# Selecting crystals of the NiAs type by elastic constant C11

This entry searches 11 crystals of the NiAs type for an elastic constant C11 of 180 GPa within 5 GPa. Each candidate is calculated in turn with r2SCAN in VASP 6.6.1.

Known formation energy of the candidates, from earlier calculations:

| candidate | formation energy (eV/atom) |
|---|---|
| HfSe | -1.2053 |
| PdTe | -0.3582 |
| PtSb | -0.4407 |
| PtAs | -0.2743 |
| AuPb | -0.1181 |
| AuSi | 0.2103 |
| NbS | -1.0789 |
| PdS | -0.2569 |
| ZrSe | -1.4529 |
| InAu | -0.2804 |
| AlAs | -0.3148 |

Earlier results for crystals of the NiAs type show that those with a higher formation energy mostly have a lower elastic constant C11. This trend guides the choice of candidates, and it applies only to crystals of the NiAs type.

The first candidate is InAu, with an elastic constant C11 of 88 GPa. Too low: the search moves to a lower formation energy, choosing HfSe (-1.2053 eV/atom). The result is 212 GPa. By linear estimate from the last two results, the target lies near a formation energy of -0.9666 eV/atom. The closest remaining candidate, NbS at -1.0789 eV/atom, gives 266 GPa. Contrary to the rule of thumb, NbS moves the result away from the target, which shows that the formation energy is not the only factor. The search continues. The next candidate, AlAs, has a higher formation energy of -0.3148 eV/atom and gives 160 GPa. Linear estimate: a formation energy of about -0.4590 eV/atom. The nearest remaining candidate, PtSb (-0.4407 eV/atom), gives 183 GPa. The value lies within the tolerance, so this crystal is the answer to the search.